For HfTi2NbSi4 (Pmm2), which pressure gives a mean nearest-neighbour distance of 2.619 Å? Within 0.002 Å is close enough. Calculations with PBE in VASP will tell. We can only run the calculations at 0, 3, 6 and 12 GPa.

To begin, we take 0 GPa. This yields 2.627 Å. The result so far is too high. Physics gives a guide here: pressure usually brings the atoms closer together. Following it, we choose 6 GPa and obtain 2.605 Å. From the last two runs, a linear estimate gives roughly 2.2 GPa. The closest setting we can use is 3 GPa. There the value is 2.615 Å. The target of 2.619 Å lies between the results for 0 GPa and 3 GPa. These are neighbouring settings. Neither result is within the tolerance. The closest is 3 GPa, at 2.615 Å. A straight line between the two reaches the target at about 2.0 GPa.